Finding the biaxial strain in the (0001) plane that gives Ti6GaAs (P-6m2) a chosen in-plane stress

We want to know at which biaxial strain in the (0001) plane the in-plane stress of Ti6GaAs (P-6m2) reaches 2.26 GPa, within 0.50 GPa. We answer this with PBEsol calculations in GPAW. Runs are available at -2, -1, +1 and +2 % and at no other settings.

The search opens with a run at −2 %, which gives −5.57 GPa. The value obtained so far is too low. Since more stretching needs more tensile stress, the next run uses +1 %, which gives 2.46 GPa. The result is close enough to the target of 2.26 GPa, and no further runs are needed. An interpolation between the runs suggests that the value would be exactly 2.26 GPa at about +0.93 %.